Biaxial strain in the (0001) plane required for a given mean nearest-neighbour distance of Sc2GaInN4 (R3m)

The aim is to find the biaxial strain in the (0001) plane at which the mean nearest-neighbour distance of Sc2GaInN4 (R3m) reaches 2.0380 Å, within 0.0020 Å. This is determined by calculations with PBE in VASP 6.6.1. Of all conceivable settings, runs are possible only at -3, -1.5, 0, +1.5 and +3 %.

The search was started at 0 %, where a value of 2.0651 Å was obtained. As the result is too high and stretching a crystal usually moves its atoms apart, the search was moved accordingly. With -1.5 %, 2.0513 Å was obtained. A linear estimate from the last two results places the target near -2.9 %. The closest available setting is -3 %, which gave 2.0381 Å. This is within the tolerance of the target, and the search was ended after three runs.